## Finding the biaxial strain in the (110) plane that gives BaZrO3 (cubic perovskite) the mean nearest-neighbour distance I want

The question is at which biaxial strain in the (110) plane the mean nearest-neighbour distance of BaZrO3 (cubic perovskite) reaches 2.2980 Å, within 0.0009 Å, and PBE calculations in VASP 6.6.1 are used to find it. Runs are only possible at -1.6, -0.8, 0, +0.8 and +1.6 %, so the answer has to come from one of those settings.

The first run, at 0 %, gives 2.2935 Å. The value so far is too low, and since stretching a crystal usually moves its atoms apart, the next setting to try is +0.8 %, which gives 2.2955 Å. Drawing a straight line through the two most recent points puts the target near +1.80 %, so the next run is at +1.6 %, the closest setting available, and it yields 2.2977 Å. This is close enough to the target of 2.2980 Å, and the search ends after three runs.